Which share of Ag replaced by Au gives the target formation energy for SrAg5 (P6/mmm)

To find out which share of Ag replaced by Au brought the formation energy of SrAg5 (P6/mmm) to -0.358 eV/atom (within 0.020 eV/atom), I did a series of calculations in VASP 6.6.1 with PBE. Runs were possible at 0, 20, 60, 80 and 100 % and at no other settings.

My first run was at 80 %. It gave -0.438 eV/atom.
Too low, and one point was not enough to know the direction. A second run at 100 % gave -0.463 eV/atom.
A straight line through the last two runs reached the target at about 16 %. The nearest available setting was 20 %, which gave -0.281 eV/atom.
A linear estimate from the previous two points gave about 54 %. I ran the nearest available setting, 60 %, which gave -0.401 eV/atom.
In the end there was no suitable setting. The target of -0.358 eV/atom fell between the results of 20 % and 60 %, adjacent settings whose values both lay outside the tolerance. The nearer one was 60 %, with -0.401 eV/atom, and a linear estimate placed the target near 46 %.

The runs described above, in the order they were made, were as follows:

<table>
<tr><th>share replaced (%)</th><th>formation energy (eV/atom)</th></tr>
<tr><td>80</td><td>-0.438</td></tr>
<tr><td>100</td><td>-0.463</td></tr>
<tr><td>20</td><td>-0.281</td></tr>
<tr><td>60</td><td>-0.401</td></tr>
</table>